Which of the crystals that contain sulfur has the wanted formation energy

The task is to find, among 16 crystals that contain sulfur, one with a formation energy of -1.20 eV/atom, to within 0.06 eV/atom. Each candidate is calculated separately with PBE in VASP 6.6.1.

The mean atomic mass of each candidate is already known and is listed in the table below.

\begin{tabular}{lrr}
\hline
candidate & structure & mean atomic mass (u) \\
\hline
Zn2Pb2TeS3 & P3m1 & 96.12 \\
NbV2MoS8 & Pmmm & 45.60 \\
Mg3ZnS4 & Cmmm & 33.32 \\
MgZnCdS3 & Cmc2\_1 & 49.71 \\
SnPb4Te2SeS2 & Imm2 & 134.58 \\
Ta3NbS10 & P4mm & 68.31 \\
MgZn4SeS4 & R3m & 49.30 \\
ZnCo4CuS8 & F-43m & 44.37 \\
Mg2Zn2SeS3 & Amm2 & 44.32 \\
Cd4Pb2TeS5 & P3m1 & 96.00 \\
Hf2SeSF4 & P4/mmm & 68.00 \\
Cd3PbS4 & R3m & 84.08 \\
GaAuSeS & I2\_12\_12\_1 & 94.43 \\
Na2LiS3 & Amm2 & 24.85 \\
Mg2ZnCdS4 & P3m1 & 44.33 \\
LuYS3 & R32 & 72.01 \\
\hline
\end{tabular}

For crystals that contain sulfur, previous results suggest a simple guide: where the mean atomic mass is higher, the formation energy is mostly higher as well. The candidates are picked with this in mind.

1. The first calculation, for NbV2MoS8, gives a formation energy of -0.69 eV/atom.
2. That is too high, so the next candidate has a lower mean atomic mass: Mg3ZnS4, with 33.32 u. It gives -1.19 eV/atom.

This crystal meets the target of -1.20 eV/atom, and the search stops after two runs.